Screening crystals of space group P4/mmm by their Young's modulus

In this example we ask which of 10 crystals of space group P4/mmm has a Young's modulus of 368.60 GPa, within 10.00 GPa. The Young's modulus is calculated for one candidate at a time, using r2SCAN in VASP. The table below lists the mean nearest-neighbour distance of each candidate, as known from earlier calculations.

| candidate | mean nearest-neighbour distance (Å) |
|---|---|
| TiMoN2 | 2.137 |
| HfTaC2 | 2.264 |
| NiPd2Sn | 2.767 |
| Sn3PbSeS3 | 2.952 |
| NiRu | 2.570 |
| Zr2PC | 2.510 |
| TaPt | 2.806 |
| HfCrC2 | 2.198 |
| K2ICl | 3.381 |
| Sc3GaN4 | 2.172 |

For crystals of space group P4/mmm, earlier results suggest a simple rule: where the mean nearest-neighbour distance is larger, the Young's modulus is mostly lower. We let this rule guide the search.

To begin with, we calculate Sn3PbSeS3 and find a Young's modulus of 80.05 GPa. Since the value is too low, the next candidate should have a smaller mean nearest-neighbour distance. We take Sc3GaN4 (2.172 Å) and find 371.48 GPa. This is the crystal we were looking for, and the search ends here after two runs.